**Search of crystals of space group Cm for a specified value of mean nearest-neighbour distance**

This section describes a search among 14 crystals of space group Cm for one whose mean nearest-neighbour distance equals 1.9263 Å, within 0.0300 Å. Each candidate is calculated individually with LDA in CP2K. Each candidate is listed below together with its mean atomic mass, which is already known.

```
candidate   mean atomic mass (u)
ZrTiN2                     41.78
Zn2AlAgSO3                 43.21
AlGaIn3P5                  59.60
Al5GaP3N3                  28.30
AlInSbN                    69.39
Ga4As3P                    66.83
Ti5GeSnC5                  40.89
VMoH                       49.30
MgTiO3                     24.03
SiSn                       73.40
MgCd3Te4                  108.99
Zn4TeSeS2                  66.53
Zn4Pb4SeS7                 87.11
Mg4I5Br3                   80.95
```

For crystals of space group Cm, previous results indicate that the mean nearest-neighbour distance is mostly larger where the mean atomic mass is higher. The next candidate is chosen on this basis.

The first calculation is carried out for AlGaIn3P5 and yields a mean nearest-neighbour distance of 2.4099 Å.

The target has been exceeded, which calls for a lower mean atomic mass. The next candidate is Al5GaP3N3, with 28.30 u, and the result is 2.0405 Å.

Being above the target, this result points to a crystal with a lower mean atomic mass. MgTiO3, whose mean atomic mass is 24.03 u, gives 1.9269 Å.

This crystal meets the criterion, and no further candidates need to be examined.